# Identification of a crystal with a given ionisation energy among films that contain gallium

One of 16 films that contain gallium is to be identified whose ionisation energy comes to 7.7 eV, within 0.1 eV. The candidates are calculated in turn with PBEsol in VASP 6.6.1. Values of the band gap are available for every candidate from prior calculations. They are given in the table.

| candidate | crystal structure | film | band gap (eV) |
|---|---|---|---|
| ScGaO3(11-20) | R3c | 10.3 Å | 3.16 |
| Al2Ga3Sb2As3(11-20) | R3m | 4.1 Å | 1.47 |
| Ga4InAs2P3(11-20) | R3m | 4.0 Å | 1.65 |
| Ga3In2As3P2(010) | Imm2 | 8.1 Å | 0.79 |
| GaHO2(010) | Pnma | 6.0 Å | 2.95 |
| AlGa4N5(100) | I-4 | 3.5 Å | 1.04 |
| ZnGaPS(11-20) | R3m | 7.6 Å | 1.93 |
| Y2ScGaN4(010) | Cm | 6.5 Å | 1.18 |
| GaBN2(11-20) | R3m | 5.8 Å | 2.08 |
| AlGa2As2P(100) | I-4m2 | 7.9 Å | 1.00 |
| Ga2Se3(0001) | P6_122 | 9.6 Å | 1.17 |
| Ga5As2P3(11-20) | R3m | 5.9 Å | 0.24 |
| NbGaO4(100) | C2/m | 11.9 Å | 3.27 |
| GaInTe5(100) | I-4 | 11.9 Å | 0.97 |
| LiGaS2(010) | Pna2_1 | 3.9 Å | 3.12 |
| Sc2GaN3(110) | I4/mmm | 8.8 Å | 1.04 |

Earlier results for films that contain gallium show that those with a larger band gap mostly have a higher ionisation energy. This guides the choice of the next candidate.

1. The first candidate is LiGaS2(010), whose ionisation energy comes out as 6.6 eV.
2. The value lies below the target. Choosing a larger band gap, the next candidate is NbGaO4(100) at 3.27 eV, giving 7.7 eV.

Since this crystal matches the target of 7.7 eV, the search concludes with it.